9 crystals of space group I4/mmm that contain oxygen are candidates. Target volume per atom: 15.691 Å³, within 0.500 Å³. Each is calculated in turn with r2SCAN in VASP 6.6.1. Known mean atomic mass of the candidates:

| candidate | mean atomic mass (u) |
|---|---|
| Ba3Ga2O6 | 58.9 |
| Rb2HgO2 | 80.7 |
| In2NiO4 | 50.3 |
| Rb2Li2Br2O | 51.5 |
| Y2MgO4 | 38.0 |
| CaZn2O3 | 36.5 |
| Ba4ZrHfTi2O12 | 55.3 |
| KCuO | 39.5 |
| Sc2NiO4 | 30.4 |

Earlier results for crystals of space group I4/mmm that contain oxygen show that those with a higher mean atomic mass mostly have a larger volume per atom. This guides the choice.

1. Run 1 is In2NiO4, with volume per atom at 11.459 Å³.
2. The result is too low, so Ba4ZrHfTi2O12 follows, its mean atomic mass higher at 55.3 u. Result 13.754 Å³.
3. The last two results, joined by a straight line, reach the target at a mean atomic mass of approximately 59.5 u. The next candidate is therefore Ba3Ga2O6 (58.9 u), giving 15.476 Å³.

This crystal lies within tolerance of the target, and the search is complete.